Candidates: 17 crystals that contain nitrogen. Target quasiparticle mass enhancement 2.190 ± 0.010. One calculation per candidate, PBEsol+DMFT, w2dynamics. Input structures: relaxed with r2SCAN. The calculations assume a paramagnet at 600 K. From earlier calculations, maximum lasting d-shell moment is already available for each candidate:

```
candidate          max. lasting moment of a d shell (μB)
Ti4CN2 (I4/mmm)                                    0.156
HfV3N4 (Pm-3m)                                     0.893
ZrTaVN3 (P-6)                                      0.209
Zr2RuN3 (P-3m1)                                    0.000
HfTaVN3 (P-6)                                      0.182
Mo2N (P-31m)                                       0.086
Nb6CN2 (P-31m)                                     0.049
Nb2W2CN3 (P3m1)                                    0.082
Sc2TiN3 (P-3m1)                                    0.089
VMoN2 (P-6m2)                                      0.147
Ti3N (P6_322)                                      0.104
Zr2TiTaN2 (Amm2)                                   0.064
TaNbN2 (Pmm2)                                      0.052
Mg2CrMoN4 (P-6m2)                                  0.152
V4N5 (I4/m)                                        0.165
TiVCN (R3m)                                        0.188
Ta2RuCN2 (Pm)                                      0.186
```

Earlier results for crystals that contain nitrogen show that a larger maximum lasting d-shell moment mostly goes with a larger quasiparticle mass enhancement. This guides the choice of candidates here.

Start with VMoN2: 1.186. Below target, so larger maximum lasting d-shell moment next: HfV3N4, maximum lasting d-shell moment 0.893 μB, gives 2.193. This crystal fits. No further candidates checked.